Question: which of the 11 crystals that contain aluminium has a minimum direct gap of 3.29 eV, within 0.10 eV? I calculate the minimum direct gap with PBE in the unnamed plane-wave code, one candidate at a time. The mean atomic mass is already known for every candidate:

\begin{tabular}{lrr}
\hline
candidate & structure & mean atomic mass (u) \\
\hline
Sc2AlN3 & C2/m & 26.49 \\
Al3BN4 & Cmc2\_1 & 18.47 \\
Al3SbAs2 & Pm & 58.76 \\
AlN & wurtzite & 20.49 \\
Al3GaO6 & R-3 & 24.67 \\
Al2S3 & P6\_1 & 30.03 \\
TaAlPb2O6 & Amm2 & 71.83 \\
YAl2N3 & P-3m1 & 30.82 \\
Al3GaIn4O12 & R3 & 40.10 \\
AlIn2N3 & P3m1 & 49.77 \\
ScAlIn2O6 & P-6m2 & 39.76 \\
\hline
\end{tabular}

For crystals that contain aluminium, earlier results suggest that the minimum direct gap is mostly smaller where the mean atomic mass is higher. I pick candidates on that basis. Run 1 is YAl2N3, giving 1.47 eV. Below target, so I go to AlN, with a lower mean atomic mass of 20.49 u, and get 4.03 eV. The linear estimate from the last two results is a mean atomic mass of roughly 23.48 u. The closest remaining candidate is Al3GaO6, at 24.67 u. Result: 4.61 eV. The result for Al3GaO6 moved away from the target, against the rule of thumb, so mean atomic mass is not all that counts. I carry on. Since the value is too high, I pick Al2S3, whose mean atomic mass is higher at 30.03 u. Result: 3.25 eV. This is the crystal sought. Search finished after four runs.